Exercise: at which share of As replaced by Sb does the lattice parameter b of BaPd2AsP (Cmm2) reach 6.0656 Å, within 0.0060 Å? We answer this with PET-OMAD-S calculations in UPET 0.3.1. Consider only 0, 33.3, 66.7 and 100 %, since runs at any other setting are not possible here.

We begin at 100 % and obtain 6.1034 Å. At the outermost setting the value is too high. The remaining candidates all lie on one side, and the next is 66.7 %. This run gives 6.0985 Å.

We proceed further, to 33.3 %, because the previous step fell short. It gives 6.0829 Å. The change was in the right direction but insufficient. Continuing to 0 % gives 6.0526 Å. The settings 0 % and 33.3 % are neighbours, and the target 6.0656 Å lies between their results, but neither result is within the tolerance. The closer of the two is 0 %, with 6.0526 Å. Linear interpolation between the two results reaches the target at about 14 %.